### Finding the biaxial strain in the (0001) plane that gives MgTiO3 (R-3) a set density

We want the biaxial strain in the (0001) plane at which the density of MgTiO3 (R-3) reaches 3.772 g/cm³, within 0.010 g/cm³. PBE calculations in VASP answer this. Only a fixed set of settings is available: -2, -1, 0, +1 and +2 %.

At 0 % the calculation gives 3.797 g/cm³.

Here stretching a crystal usually lowers its density. Our result is too high, so +1 % is the sensible next step. It yields 3.745 g/cm³.

The search ends without a match. Results for 0 % and +1 % bracket the target of 3.772 g/cm³, but both miss the tolerance. We report 0 % as the closest, at 3.797 g/cm³. Linear interpolation puts the target near +0.5 %.